At which biaxial strain in the (001) plane does the mean nearest-neighbour distance of Sr2MnO3 (C2/c) reach 2.1803 Å, within 0.0010 Å? This is answered with PET-OMat-S calculations in UPET. The available settings are -2, -1, 0, +1 and +2 %. Runs at other values are not possible.

Run 1 is at 0 %. It gives 2.1878 Å. Current value: too high. Because stretching a crystal usually moves its atoms apart, the search moves toward -2 %. Result: 2.1730 Å. The linear estimate from the last two runs is about -1.0 %. The nearest setting that can be used is -1 %. It gives 2.1801 Å. That is close enough to the target 2.1803 Å, and the search ends after three runs.